I looked for a maximum zone-centre phonon frequency without LO shift of 303.2 cm⁻¹, within 7.0 cm⁻¹, among 13 crystals that contain mercury. Each candidate was calculated in turn, using r2SCAN in the unnamed code.

The table lists the mean nearest-neighbour distance of every candidate. These values come from earlier calculations.

```
candidate            mean nearest-neighbour distance (Å)
HgCdSe2 (Cm)                                      2.6620
Hg3Te2Se (Imm2)                                   2.7372
Cd3Hg2Te5 (R3m)                                   2.8405
CdHgSeS (Pmm2)                                    2.5850
ZnHgSeS (Pmm2)                                    2.4390
ZnHg2Te3 (Imm2)                                   2.7143
Cd3HgTe2Se2 (P3m1)                                2.7214
MnHg (CsCl type)                                  2.8839
Zn2Hg2TeSe2S (P3m1)                               2.5092
HgSnCO (R3m)                                      2.0882
GaCuHg2S4 (I-4)                                   2.3628
Cd2Hg2Te3Se (P3m1)                                2.7775
Zn3HgSeS3 (R3m)                                   2.3876
```

For crystals that contain mercury, earlier results show a clear trend. A larger mean nearest-neighbour distance usually means a lower maximum zone-centre phonon frequency without LO shift. So I picked candidates with that in mind.

Hg3Te2Se came first, with a result of 160.4 cm⁻¹. That is too low, so I picked a crystal with a smaller mean nearest-neighbour distance: Zn2Hg2TeSe2S, at 2.5092 Å. It gave 300.1 cm⁻¹. That matches 303.2 cm⁻¹ within the tolerance. This is the one. It took two runs.